Using the unnamed code with PBEsol, runs at several settings were made to find the biaxial strain in the (001) plane at which the strain normal to the plane of TaNbP2 (Pc) is -1.35 %, within 0.20 %. Only the settings -2, -1, +1 and +2 % were available for the runs.

Starting at +2 %, the calculation returns -1.83 %. Physics gives a clear hint here: a crystal that is stretched in a plane usually gets thinner across it. With the value too low, the next setting to try was +1 %, and it produced -1.00 %. Neither +1 % nor +2 % meets the tolerance, although the target of -1.35 % lies between their results and the two settings are neighbours. The closest result is -1.00 %, from +1 %. Drawing a straight line between both results gives about +1.4 % for the target.